Suppose we want the mean nearest-neighbour distance of Si5GeN8 (Pm) to be 1.7560 Å, give or take 0.0006 Å. What biaxial strain in the (001) plane is needed? Calculations with PBE, using CP2K, will tell us. Only the following settings are available for the runs: -1.5, -0.75, 0, +0.75 and +1.5 %.

We begin at 0 %, which gives 1.7515 Å.
At the moment the value is too low. It helps to recall that stretching a crystal usually moves its atoms apart. Following this, we choose +1.5 %, and the result is 1.7577 Å.
A linear estimate from the last two runs points to about +1.09 %. The nearest setting we can use is +0.75 %, and it gives 1.7547 Å.
The search stops here without a setting that works. For +0.75 % and +1.5 %, which sit side by side among the available settings, the results lie either side of 1.7560 Å but both fall outside the tolerance. The better of the two is +0.75 %, at 1.7547 Å. A straight line between them crosses the target at about +1.08 %.

To sum up, the following table gathers the runs described so far, listed in the order in which they were done.

```
strain (%)  mean nearest-neighbour distance (Å)
0                                        1.7515
1.5                                      1.7577
0.75                                     1.7547
```